The task is to find, among 10 crystals of space group Imm2, a crystal whose volume per atom is 7.7 Å³ within 0.4 Å³. We use GFN1-xTB in tblite and calculate one candidate after the other.

The following table gives the known mean atomic mass for each candidate.

```
candidate	mean atomic mass (u)
Al4GaP5	33
Al5AsP4	33
Si2Ge4Sn3C	71
In5As2P3	82
B3PN2	15
Al5SbP4	38
VW3Se2S6	79
AlGa2AsP2	51
Ga4InAs5	77
SiSn2	89
```

To choose the next candidate, we use a trend seen in earlier results for crystals of space group Imm2: those with a higher mean atomic mass mostly have a larger volume per atom. The first candidate is VW3Se2S6, and its volume per atom comes out as 16.9 Å³. Since we are above the target, we move to a lower mean atomic mass and try Al5SbP4, with a mean atomic mass of 38 u. This gives 21.9 Å³. This goes against the rule of thumb: Al5SbP4 takes us further from the target. Clearly the mean atomic mass is not the only factor, and the search goes on. We need a lower result, which points to a lower mean atomic mass. B3PN2, with 15 u, gives 7.8 Å³. This lies within the tolerance of the target, so we have found our crystal.